# Screening of films with (11-20) faces for a target surface energy

Target: a surface energy of 0.657 J/m², within 0.080 J/m², among 12 films with (11-20) faces. Each candidate is calculated in turn with PBEsol in VASP.

Earlier calculations give the following values of mean nearest-neighbour distance for the candidates.

| candidate | crystal structure | film | mean nearest-neighbour distance (Å) |
|---|---|---|---|
| In3Sb2As(11-20) | P3m1 | 4.5 Å | 2.69 |
| CdHgS2(11-20) | P3m1 | 6.2 Å | 2.47 |
| CaCuP(11-20) | P6_3/mmc | 8.0 Å | 2.43 |
| Zn3Cd2Te2S3(11-20) | R3m | 6.1 Å | 2.39 |
| ZnAlPS(11-20) | R3m | 17.2 Å | 2.30 |
| Ga2InBiSb2(11-20) | P3m1 | 6.7 Å | 2.70 |
| TaSi2C3(11-20) | P3m1 | 7.9 Å | 1.87 |
| B5SbAs4(11-20) | R3m | 3.4 Å | 2.00 |
| NbSi3C4(11-20) | P3m1 | 7.8 Å | 1.86 |
| ZnBeCdSe3(11-20) | P3m1 | 5.9 Å | 2.33 |
| MgGeN2(11-20) | P3m1 | 8.0 Å | 1.86 |
| NiSi2(11-20) | P-3m1 | 5.7 Å | 2.24 |

Earlier results for films with (11-20) faces show that those with a larger mean nearest-neighbour distance mostly have a lower surface energy. This was used to guide the choice.

The first candidate is ZnBeCdSe3(11-20), with a surface energy of 0.348 J/m². The value lies below the target. A smaller mean nearest-neighbour distance is therefore sought, and NiSi2(11-20), at 2.24 Å, gives 1.243 J/m². A straight line through the last two points meets the target at a mean nearest-neighbour distance of about 2.30 Å. ZnAlPS(11-20) is taken as nearest, at 2.30 Å, and gives 0.752 J/m². The search is closed with no result. The results and the guiding rule place the mean nearest-neighbour distance of the wanted crystal between 2.30 Å and 2.33 Å. None of the candidates not yet tried has a mean nearest-neighbour distance in that range. The closest was ZnAlPS(11-20), with 0.752 J/m².